Biaxial strain in its plane as a control on the minimum direct gap of GeSe (single layer)

The question here concerns GeSe (single layer): for what biaxial strain in its plane is its minimum direct gap equal to 1.229 eV, within 0.020 eV? I address it with PBEsol, as implemented in FLEUR MaX-R8.1. Before these calculations, I relaxed the structures with a different method, PBE. The available data are limited to the settings 0, +1.5, +3 and +6 %.

The first run, at 0 %, gives 1.117 eV.

I began at one end of the range of settings, and the result there was too low. All remaining candidates lie on the opposite side, so the second run uses +1.5 %. It gives 1.220 eV. The result falls within the tolerance, and two runs were enough to reach it.